This search concerns Ti9Nb (P-6m2): which pressure gives a density of 5.38 g/cm³, within 0.04 g/cm³? Each run is an r2SCAN calculation in VASP. The settings available for the runs are 0, 5, 10 and 20 GPa, and no others.

The first run, at 20 GPa, gives 5.69 g/cm³. Because pressure raises the density and the current value is too high, the next setting to try is 10 GPa. This yields 5.36 g/cm³. That result is close enough to the target of 5.38 g/cm³, and we stop after two runs. Interpolated between the results, the setting for exactly 5.38 g/cm³ is about 10.61 GPa.